**Searching films that contain oxygen for a given electron affinity**

Which of 12 films that contain oxygen has an electron affinity of 3.7 eV, to within 0.1 eV? We calculate the electron affinity for one candidate at a time, using PBEsol in CP2K. The crystal structures used here had been relaxed beforehand with another method, PBE.

The band gap of every candidate is already known from earlier calculations, and the values are collected in the following table.

```
candidate       crystal structure                    film  band gap (eV)
Ba2HfO4(001)               I4/mmm                  13.5 Å          2.925
Si2SeO3(0001)                   –  7 Å, Se at the surface          2.242
HfO2(001)                    Pbca                  10.2 Å          3.662
PbAs2O6(11-20)              P-31m                   7.5 Å          2.795
SiO2(100)                    P2_1                   4.4 Å          5.308
Mg5ZnO6(100)                 C2/m                   6.4 Å          2.891
AlAgO2(11-20)                R-3m                   8.7 Å          1.306
HfSnO4(010)                  Cmmm                  13.8 Å          1.427
NaTaO3(100)                  Cmcm                   7.2 Å          4.008
Zr3HfO8(010)                 Immm                   6.9 Å          3.757
MgCu2O3(100)                 Pmmn                   8.1 Å          0.150
In2O3(10-11)                 R-3c                   4.6 Å          0.990
```

Earlier results for films that contain oxygen show that band gap and electron affinity mostly move in opposite directions, so that a larger band gap tends to go with a smaller value of electron affinity. We use this to guide the choice among the candidates. For AlAgO2(11-20), our first candidate, the result is 4.1 eV. The value lies above the target, so the next candidate should have a larger band gap. We take HfSnO4(010), with 1.427 eV, and obtain 6.0 eV. This time the rule of thumb fails: HfSnO4(010) lies further from the target than before, so the band gap cannot be all that counts. The search continues. We are above the target and therefore move to a larger band gap. For NaTaO3(100), at 4.008 eV, we find 3.5 eV. If the last two results are joined by a straight line, the target falls at a band gap of about 3.802 eV. The remaining candidate closest to this is Zr3HfO8(010), with 3.757 eV, and we find 3.7 eV. This crystal is therefore the one we were looking for.